# Matching a target work function within films with (001) faces that contain boron

Among 12 films with (001) faces that contain boron, we look for a work function of 5.23 eV, within 0.06 eV, and run PBEsol in GPAW on one candidate at a time.

From earlier calculations, the mean nearest-neighbour distance of each candidate is known:

| candidate | crystal structure | film | mean nearest-neighbour distance (Å) |
|---|---|---|---|
| Ni3B2P(001) | – | 9 Å, P at the surface | 2.001 |
| NiB(001) | Cmcm | 5.9 Å | 1.922 |
| YB12(001) | Fm-3m | 11.2 Å | 1.761 |
| NbCr2B3(001) | – | 9 Å, Nb at the surface | 1.953 |
| Al3B2N5(001) | – | 10 Å, B at the surface | 1.786 |
| Ta3W2B5(001) | – | 8 Å, W at the surface | 2.054 |
| TiB(001) | Pnma | 11.3 Å | 2.027 |
| Ta3Mo2B5(001) | – | 8 Å, Mo at the surface | 2.046 |
| CoWB(001) | Pnma | 13.1 Å | 2.147 |
| AlNi3B2(001) | – | 9 Å, Al at the surface | 2.016 |
| MoB(001) | Cmcm | 9.2 Å | 2.035 |
| Cr2MoB3(001) | – | 9 Å, Mo at the surface | 1.957 |

Earlier work on films with (001) faces that contain boron shows the work function mostly falling as the mean nearest-neighbour distance rises, so candidates with a larger mean nearest-neighbour distance are expected to have a smaller work function.

The first candidate is CoWB(001), and its work function comes out as 4.29 eV. The value falls short, so we move to MoB(001), with a smaller mean nearest-neighbour distance of 2.035 Å. It returns 4.40 eV. Since the value lies below the target, we choose a smaller mean nearest-neighbour distance and calculate NbCr2B3(001) (1.953 Å), which gives 3.82 eV. The rule of thumb fails for NbCr2B3(001), whose result moves away from the target, showing that the mean nearest-neighbour distance does not settle everything. The search proceeds. Since the value lies below the target, we choose a smaller mean nearest-neighbour distance and calculate Al3B2N5(001) (1.786 Å), which gives 7.13 eV. A linear estimate from the last two results suggests a mean nearest-neighbour distance of about 1.882 Å. Among those left, NiB(001) is nearest, at 1.922 Å. Its result is 5.27 eV. This crystal meets 5.23 eV, and the search concludes.